Which of 8 sheets that contain bismuth has an interlayer binding energy of 0.184 J/m², within 0.005 J/m²? The interlayer binding energy is calculated with r2SCAN+D3(BJ) in VASP, one candidate at a time.

Previously calculated layer spacing per candidate:

```
candidate                           form  layer spacing (Å)
BiSbTeSe2           parallel, Se over Te             9.9162
Bi2S3                parallel, S over Bi             9.5020
BiSbTe2S            parallel, Te over Sb            10.2558
Bi2Te2Se            parallel, Te over Te            10.2336
BiSbTe2Se        turned 180°, Te over Se            10.3222
Bi2TeSe2         turned 180°, Se over Se            11.0090
Bi2Te2S          turned 180°, Te over Te            11.0772
BiSbSe3    parallel, Se over a deeper Se             9.7170
```

Within sheets that contain bismuth, earlier results suggest that a larger layer spacing mostly means a lower interlayer binding energy. Candidates picked with that in mind.

For BiSbTe2Se, taken first, the calculated interlayer binding energy is 0.308 J/m². Since the last result is too high, tried Bi2Te2S (a larger layer spacing, 11.0772 Å) and got 0.183 J/m². This is the crystal sought (target 0.184 J/m²). Search stopped after two runs.